Using VASP with HSE03, I determine which of 11 films with (11-20) faces has an ionisation energy of 5.189 eV, to within 0.060 eV, by calculating one candidate after another. For the structures, I used those obtained earlier by relaxation with PBE. The table below lists the band gap of each candidate, taken from earlier calculations.

| candidate | crystal structure | film | band gap (eV) |
|---|---|---|---|
| Hg2SeS(11-20) | P3m1 | 8.7 Å | 1.44 |
| In2PN(11-20) | P3m1 | 7.8 Å | 1.04 |
| Na2BrCl(11-20) | R-3m | 10.4 Å | 4.75 |
| CdZnS2(11-20) | R3m | 8.0 Å | 2.80 |
| HfSiC2(11-20) | P3m1 | 6.7 Å | 1.46 |
| Al5As2P3(11-20) | R3m | 7.9 Å | 1.79 |
| Al2In2SbP3(11-20) | – | 8 Å, Sb at the surface | 1.80 |
| LiCuHBr(11-20) | R3m | 7.5 Å | 3.66 |
| AlN(11-20) | wurtzite | 7.8 Å | 3.67 |
| Pb2SeS(11-20) | R-3m | 4.3 Å | 2.13 |
| Pb5TeS4(11-20) | R-3m | 4.3 Å | 2.08 |

In earlier results for films with (11-20) faces, the ones with a larger band gap have mostly shown a higher ionisation energy. This guides which candidate I try next.

1. The first candidate is HfSiC2(11-20), which gives 4.089 eV.
2. Too low. The next candidate has a larger band gap: CdZnS2(11-20) (2.80 eV). The result is 6.590 eV.
3. The linear estimate points to a band gap of about 2.05 eV. I take Pb5TeS4(11-20), whose band gap of 2.08 eV is nearest among the remaining ones, and get 5.135 eV.

With this crystal the target is met, and I end the search after three runs.